Which of 16 crystals that contain arsenic has a volume per atom of 18.55 Å³, within 0.70 Å³? To find out, we calculate the volume per atom of one candidate after another with PBE in VASP 6.6.1. The mean atomic mass of each candidate is already known and is listed in the following table.

| candidate | structure | mean atomic mass (u) |
|---|---|---|
| Ga3AlAs4 | Pmm2 | 66.98 |
| AlGa5As6 | P3m1 | 68.76 |
| Al2InAs3 | Imm2 | 65.59 |
| Ga4AsN3 | Pm-3m | 49.48 |
| BiAsSe | P4/mmm | 120.96 |
| Tl3As2 | R-3c | 152.60 |
| B5As2 | P-6m2 | 29.13 |
| AlB3As4 | Amm2 | 44.89 |
| As3Se2 | P-3m1 | 76.54 |
| Ge5As | F-43m | 73.01 |
| In4Sb3As | P-4m2 | 112.44 |
| B3As5 | P4/mmm | 50.88 |
| AsP2 | I4/mmm | 45.62 |
| As3Se2 | P-6m2 | 76.54 |
| BAs5 | P-62m | 64.24 |
| GaAs | wurtzite | 72.32 |

Among crystals that contain arsenic, a higher mean atomic mass has mostly gone together with a larger volume per atom in earlier results. The search uses this as a guide.

1. We start with As3Se2 (P-6m2), which gives 22.28 Å³.
2. Since the value is too high, the next candidate is BAs5, with a lower mean atomic mass of 64.24 u. Its result is 18.43 Å³.

It matches the target of 18.55 Å³ within the tolerance, and the search stops after two runs.